This section finds the biaxial strain in the (10-10) plane that gives Al3As2P (P3m1) an in-plane stress of 1.4 GPa, within 0.3 GPa. All runs used PET-OMat-S+D3(BJ) as implemented in UPET 0.3.1. Only -2, -1, +1 and +2 % are available as settings for the runs.

At +2 %, the result is 3.0 GPa. It is known that more stretching needs more tensile stress. The result so far was too high, so the next setting was +1 %. This gave 1.5 GPa. This meets the target within the tolerance. The search required two runs.